The question for GeSnC2 (Cm) is at which biaxial strain in the (001) plane its band gap reaches 2.218 eV, within 0.008 eV. We answer it with r2SCAN calculations in VASP 6.6.1. We can run the calculations at -0.5, 0, +0.5 and +1 % and at no other settings.

Starting point: 0 %, which gives 2.171 eV. This falls short of the target, but from one run the direction is unclear. A run at -0.5 % gives 2.215 eV. Close enough to the target of 2.218 eV, so we are done after two runs.